## The strain along [100] under uniaxial stress at which Ni4SiGe3 (Cm) reaches a desired density

This search asks which strain along [100] under uniaxial stress gives Ni4SiGe3 (Cm) a density of 7.76 g/cm³, to within 0.01 g/cm³. Each step is a PBEsol calculation in the unnamed code. Each candidate setting must come from this list: -2.4, -1.6, -0.8 and 0 %.

Starting at −1.6 %, we get 7.83 g/cm³. So far the result is too high, and physics points the way: stretching a crystal usually lowers its density. The search therefore tries 0 % and obtains 7.77 g/cm³. This result lies close enough to the target of 7.76 g/cm³, and the search ends after two runs.